Which of 13 crystals with the wurtzite structure has a maximum zone-centre phonon frequency without LO shift of 643.22 cm⁻¹, within 20.00 cm⁻¹? We calculate the maximum zone-centre phonon frequency without LO shift with PBEsol in Quantum ESPRESSO 7.5, one candidate at a time. We already know the bulk modulus of each candidate from previous calculations. The values are as follows.

| candidate | bulk modulus (GPa) |
|---|---|
| SnC | 136.5 |
| InAs | 55.4 |
| MgS | 57.7 |
| BeTe | 60.9 |
| AgI | 34.3 |
| ZnS | 79.5 |
| BeO | 219.1 |
| WN | 321.6 |
| InP | 67.0 |
| HgS | 59.7 |
| BP | 169.9 |
| CdSe | 52.0 |
| AgCl | 38.6 |

Earlier results on crystals with the wurtzite structure point to a trend: where the bulk modulus is higher, the maximum zone-centre phonon frequency without LO shift is mostly higher. This trend guides the choice.

Our first choice, InAs, yields 211.39 cm⁻¹. That is too low, so we turn to a crystal with a higher bulk modulus: BeO, with 219.1 GPa. It gives 868.49 cm⁻¹. A linear estimate from the last two results points to a bulk modulus of about 163.0 GPa. We take BP, at 169.9 GPa the closest remaining candidate, and obtain 807.93 cm⁻¹. Since the value lies above the target, we move to a lower bulk modulus and take SnC, at 136.5 GPa. It yields 640.45 cm⁻¹. The result lies within the tolerance of the target, which makes this the crystal we seek.